### Tuning the volume per atom of ZnCu3 (P-6m2) by share of Cu replaced by Au

The task is to locate the share of Cu replaced by Au for which the volume per atom of ZnCu3 (P-6m2) equals 15.650 Å³, with a tolerance of 0.300 Å³. All runs use PBE in Quantum ESPRESSO 7.5. Calculations are available only at 0, 22.2, 44.4, 77.8 and 100 %, so the question can be answered only for these settings.

The search begins at 22.2 %, where the result is 13.558 Å³.

Because the value falls short of the target and one run gives no direction, the next calculation is made at 77.8 %, with the result 16.280 Å³.

The runs at 22.2 % and 77.8 % fall on either side of the target. A run at 44.4 %, between them, gives 14.712 Å³.

The target 15.650 Å³ falls between the results for 44.4 % and 77.8 %, which are adjacent settings. Both miss the tolerance. Closest: 77.8 %, at 16.280 Å³. A straight line between the two results crosses the target near 64 %.

All calculations made in the course of the search appear in the following table, in chronological order.

```
share replaced (%)  volume per atom (Å³)
22.2                              13.558
77.8                              16.280
44.4                              14.712
```